The task is to determine the pressure that brings the lattice parameter a of Si2SnO6 (C2) to 8.814 Å, allowing a deviation of 0.030 Å. Each run is a PBE calculation in Quantum ESPRESSO 7.5. Consider only 0, 1.5, 3 and 6 GPa, since runs at any other setting are not possible here.

A first calculation at 0 GPa gives 9.337 Å. The current result is too high. It is known that pressure usually shortens the lattice parameters. The search therefore moves to 1.5 GPa, which gives 9.190 Å.

Drawing a straight line through the last two results puts the target near 5.3 GPa. The closest setting available is 6 GPa. It gives 8.799 Å. Since this agrees with the target 8.814 Å within the tolerance, the search stops here.

The runs described above are listed below in the order in which they were made.

| pressure (GPa) | a (Å) |
|---|---|
| 0 | 9.337 |
| 1.5 | 9.190 |
| 6 | 8.799 |